Searching among crystals of space group P4/mmm for a given maximum zone-centre phonon frequency without LO shift

The goal is a crystal with a maximum zone-centre phonon frequency without LO shift of 393 cm⁻¹, within 20 cm⁻¹, from among 12 crystals of space group P4/mmm. Each candidate is computed separately using PET-MAD-S 1.6 in UPET 0.3.1.

The volume per atom of each candidate is known from earlier calculations and is listed below.

<table>
<tr><th>candidate</th><th>volume per atom (Å³)</th></tr>
<tr><td>KAgBr2</td><td>26.703</td></tr>
<tr><td>Cs2YAgCl6</td><td>31.990</td></tr>
<tr><td>AlTlAs2</td><td>22.474</td></tr>
<tr><td>Lu6ZnPbC2</td><td>20.905</td></tr>
<tr><td>LiLa2MgAg4</td><td>23.487</td></tr>
<tr><td>NaAgCl2</td><td>21.811</td></tr>
<tr><td>Al2CuIr</td><td>13.236</td></tr>
<tr><td>CaMgH4</td><td>10.683</td></tr>
<tr><td>NaLiCl2</td><td>19.627</td></tr>
<tr><td>NbPtMo2</td><td>16.042</td></tr>
<tr><td>BaSrZr2O6</td><td>14.532</td></tr>
<tr><td>Cs2GeSnCl6</td><td>32.050</td></tr>
</table>

Earlier results for crystals of space group P4/mmm show that those with a larger volume per atom mostly have a lower maximum zone-centre phonon frequency without LO shift. This guides the choice. The calculation for KAgBr2, the first candidate, yields 175 cm⁻¹. A value below the target calls for a smaller volume per atom. The choice is NaAgCl2, whose volume per atom is 21.811 Å³, and its result is 196 cm⁻¹. The result falls short of the target. The next candidate should have a smaller volume per atom, and NbPtMo2, at 16.042 Å³, is chosen. It yields 236 cm⁻¹. This is too low, so a crystal with a smaller volume per atom is next: Al2CuIr, with 13.236 Å³. It gives 381 cm⁻¹. This crystal is the one sought, and the search ends.